To find the biaxial strain in the (0001) plane giving HfN (NiAs type) a mean nearest-neighbour distance of 2.2552 Å (tolerance 0.0030 Å), a series of PET-MAD-S 1.6 calculations was carried out in UPET. Results can only be obtained for -3, -1.5, 0, +1.5 and +3 %.

Starting at 0 %, the result is 2.2609 Å. At this stage the result is too high. It is known that stretching a crystal usually moves its atoms apart, so the search moved to -3 %, which gave 2.2288 Å. Between -3 % and 0 % the value must pass the target. At -1.5 %, in between, the result is 2.2446 Å. Neither -1.5 % nor 0 % gives a result within the tolerance, although the target, 2.2552 Å, lies between them. The closer of the pair is 0 %, at 2.2609 Å. Interpolating linearly between them gives an estimate of about -0.5 %.